Finding the strain along [001] under uniaxial stress that gives TaNbCN (P4/mmm) the wanted Fermi velocity

The goal is a Fermi velocity of 8.149 ×10⁵ m/s for TaNbCN (P4/mmm), within 0.006 ×10⁵ m/s. We change the strain along [001] under uniaxial stress and calculate the Fermi velocity with PBEsol, using GPAW. The crystal structures were relaxed beforehand with another method, r2SCAN. Only the settings 0, +1.5, +3 and +4.5 % can be used for the runs.

We start at 0 %. The result is 8.215 ×10⁵ m/s.

The first setting was at the edge of the range. Its result is too high. The remaining settings all lie on one side of it. Next comes +1.5 %, which gives 8.145 ×10⁵ m/s.

We are close enough to 8.149 ×10⁵ m/s now, so we stop. In total we made two runs.